### Finding the biaxial strain in the (001) plane that gives Zr2NiPtSi4 (Pm) a wanted volume per atom

For Zr2NiPtSi4 (Pm), we search for the biaxial strain in the (001) plane that yields a volume per atom of 15.40 Å³, allowing a deviation of 0.03 Å³. Each trial is a calculation with PBE in GPAW 26.7.0. The settings available for the runs are limited to -2, -1, 0, +1 and +2 %.

We begin at 0 %, where the calculation yields 15.28 Å³. The result up to this point is too low. It is known that stretching a crystal usually gives it more volume, so the setting has to be shifted accordingly, and with +2 % the calculation gives 15.57 Å³. If the last two results are joined by a straight line, the target falls at about +0.8 %. The closest setting on offer is +1 %, which gives 15.42 Å³. This meets the target of 15.40 Å³ within the tolerance, and so the search is finished.